So we have 10 crystals that contain tungsten to pick from. Target density of states near the Fermi level: 0.549 states/eV per atom, tolerance 0.010 states/eV per atom. Calculations are LDA in Quantum ESPRESSO, one crystal at a time. One thing to know: the crystal structures came from an earlier relaxation with r2SCAN. What we know going in is the mean atomic mass of every candidate:

| candidate | mean atomic mass (u) |
|---|---|
| W2N (P-31m) | 127.2 |
| TiCuRuW (P4mm) | 99.1 |
| TaW2CN2 (Amm2) | 98.1 |
| HfW2CN2 (P3m1) | 97.7 |
| TaNb2Al2W3 (C2) | 121.5 |
| TaWMo2C4 (P3m1) | 75.6 |
| TaW2Si6 (C2/m) | 79.7 |
| TiCuW (P4/nmm) | 98.4 |
| WMoSb2P2 (Cm) | 97.5 |
| IrWO5 (Amm2) | 65.2 |

Earlier results for crystals that contain tungsten show a pattern. Those with a higher mean atomic mass mostly have a higher density of states near the Fermi level. We use that to pick the next candidate. Let's begin with IrWO5. We get 0.251 states/eV per atom. The value is too low, so we move to a higher mean atomic mass. We take WMoSb2P2 (97.5 u) and get 0.228 states/eV per atom. That's the wrong way for WMoSb2P2, even though the rule of thumb said otherwise. So the mean atomic mass isn't everything. The search goes on. Because the result is too low, we move to a higher mean atomic mass and choose W2N (127.2 u). Its result is 0.542 states/eV per atom. So this is the crystal we were looking for.